**Share of Sb replaced by As as a control on the lattice parameter c of Al2SbP (P-4m2)**

The task was to find the share of Sb replaced by As that brought the lattice parameter c of Al2SbP (P-4m2) to 5.70 Å, within 0.01 Å. Calculations were done with PBE in VASP. Only the settings 0, 33.3, 66.7 and 100 % were accessible to the calculations.

Starting at 0 %, we obtained 5.88 Å. Because the first run, at an extreme setting, already gave a value that was too high, the search could only move in one direction. 33.3 % came next and gave 5.79 Å. From a straight line through the last two points, the target lay at about 67 %. The run at 66.7 %, the nearest setting, gave 5.70 Å. This was within the tolerance, and the search ended after three runs.